Finding the pressure that gives ZnPbS2 (R-3m) a chosen band gap

Which pressure gives ZnPbS2 (R-3m) a band gap of 0.82 eV, within 0.01 eV? Calculations with LAK, carried out in VASP, settle this. No settings other than 0, 2, 4 and 6 GPa can be run.

The initial run is made at 6 GPa and gives 0.71 eV. The opening run, at an outermost setting, returned a value below the target. All remaining candidates lie on one side of it. The search continues with 2 GPa, which gives 0.83 eV. The target of 0.82 eV is thus met within the tolerance. The search ends after two runs. The exact target of 0.82 eV would correspond to about 2.33 GPa, by interpolation between the runs.